Controlling the density of CuPt (P4mm) through the strain along [100] under uniaxial stress

The aim was to find the strain along [100] under uniaxial stress at which the density of CuPt (P4mm) reached 15.890 g/cm³ within 0.005 g/cm³. This was determined from MEAM calculations in LAMMPS. The grid of settings comprised -4.5, -3, -1.5 and 0 % only.

A first calculation was made at -4.5 % and gave 15.990 g/cm³.

Because stretching a crystal usually lowers its density, and the result up to that point was too high, -3 % was chosen next. It gave 15.956 g/cm³.

The straight line through the previous two runs crossed the target at about -0.1 %. At 0 %, the setting nearest to this, the value was 15.887 g/cm³.

This agreed with the target of 15.890 g/cm³ within the tolerance, and no more runs were needed after three runs.